**Finding a crystal of chosen shear modulus among crystals of space group Amm2**

This brief searches 15 crystals of space group Amm2 for a shear modulus of 59 GPa within 7 GPa. Candidates are calculated one by one with PET-OMat-S in UPET 0.3.1.

The mean nearest-neighbour distance of each candidate, from earlier calculations, is listed below.

| candidate | mean nearest-neighbour distance (Å) |
|---|---|
| Ga4SbAs2P | 2.4639 |
| TiNbAl3NiRu4 | 2.5789 |
| Nb3V2N5 | 2.1568 |
| Ca2AuGe | 3.0073 |
| Al5CoNiPt2Ru | 2.5443 |
| Ti2Al5Ag | 2.7726 |
| Ta6ZnBeGa2 | 2.5174 |
| AlB3N4 | 1.6057 |
| SrZrSi2 | 2.6942 |
| La2AuPt3Sn4 | 2.8421 |
| TaMoSi3Ge | 2.6745 |
| CoNi2Cu3P3 | 2.2853 |
| Ta2VCN2 | 2.0223 |
| Si5Sn3 | 2.4879 |
| Sc5ZrGaTe2 | 2.8870 |

Earlier results for crystals of space group Amm2 show that those with a larger mean nearest-neighbour distance mostly have a lower shear modulus, which guides the choice.

Starting with Sc5ZrGaTe2, the calculated shear modulus is 40 GPa. Below target. Next is Ti2Al5Ag, whose mean nearest-neighbour distance is smaller, at 2.7726 Å. It returns 62 GPa. Close enough to 59 GPa, so this crystal is the one looked for.